Search for a specified minimum direct gap in crystals of space group C2/m that contain carbon

This section identifies which of 8 crystals of space group C2/m that contain carbon reaches a minimum direct gap of 5.697 eV to within 0.090 eV. Each candidate is calculated in turn with DD-r2SCANH in VASP. All structures used here were relaxed beforehand with r2SCAN. Below, each candidate is listed with its known mean atomic mass.

| candidate | mean atomic mass (u) |
|---|---|
| HgSn2C3N6 | 46.51 |
| MgC2 | 16.11 |
| Mg2HgC3N6 | 30.77 |
| Ca2HgC3N6 | 33.40 |
| SrC2 | 37.21 |
| Cd2HgC3N6 | 45.46 |
| BaC2 | 53.78 |
| CaC2 | 21.37 |

Earlier results for crystals of space group C2/m that contain carbon link a higher mean atomic mass to a smaller minimum direct gap in most cases, and the candidates are chosen accordingly. The first candidate is SrC2, with a calculated minimum direct gap of 5.340 eV. Since the result falls short of the target, the next candidate has a lower mean atomic mass. This is Ca2HgC3N6 (33.40 u), which gives 3.750 eV. Contrary to the rule of thumb, Ca2HgC3N6 moved the result away from the target. The mean atomic mass thus does not determine the outcome alone, and the search goes on. Being below the target, the result calls for a lower mean atomic mass. The next candidate, CaC2 at 21.37 u, gives 5.304 eV. Drawing a straight line through the last two points gives a mean atomic mass of about 18.33 u for the target. MgC2, with 16.11 u, is the nearest of those left and gives 5.734 eV. With a result matching 5.697 eV, this crystal is the one sought, identified after four runs.